## Search over pressure for a target density of SrTiO3 (cubic perovskite)

Calculations with revPBE in Quantum ESPRESSO are used to find the pressure at which the density of SrTiO3 (cubic perovskite) comes to 5.07 g/cm³, within 0.01 g/cm³. Only the settings 0, 2, 4 and 6 GPa are available for the runs.

A first run was made at 0 GPa, giving 4.90 g/cm³. Because pressure raises the density, a value that is too low indicates on which side the next setting should lie. The run is therefore made with 2 GPa. It gives 4.96 g/cm³.

Drawing a straight line through the last two results gives about 5.7 GPa for the target. At 6 GPa, the nearest setting available, 5.07 g/cm³ was found. The result lies within the tolerance of the target, and no further runs are made. In total, three runs were required.